### Density of Ti4CoNi3Si4 (Pm) as a function of biaxial strain in the (001) plane

For Ti4CoNi3Si4 (Pm), the density is to be brought to 5.727 g/cm³, within 0.010 g/cm³, by choice of biaxial strain in the (001) plane. Each run is a calculation with PBE in VASP 6.6.1. The calculations are restricted to the settings -2, -1, 0, +1 and +2 %.

Starting at 0 % gives 5.663 g/cm³.

The value so far is too low. Since stretching a crystal usually lowers its density, the next run uses -2 %. It gives 5.805 g/cm³.

The linear estimate from the last two runs is about -0.9 %. The next run is at the nearest setting, -1 %, and gives 5.734 g/cm³.

The result lies within the tolerance, and the search stops here, after three runs.